**Tuning the shortest interatomic distance of InSb (zinc blende) by pressure**

The shortest interatomic distance of InSb (zinc blende) is to reach 2.78 Å, within 0.01 Å, by a suitable choice of pressure. Calculations with PBEsol in the unnamed code find it. The available settings are limited to 0, 0.9, 2.1, 4.5, 9, 15 and 22.5 GPa.

Start at 0 GPa: the result is 2.82 Å. The value is too high. We know that pressure usually brings the atoms closer together, so 0.9 GPa is the setting to try, and it yields 2.80 Å. Drawing a straight line through the last two points puts the target near 1.80 GPa. We run the nearest setting, 2.1 GPa, and get 2.78 Å. This is within the tolerance, and the search stops here, after three runs.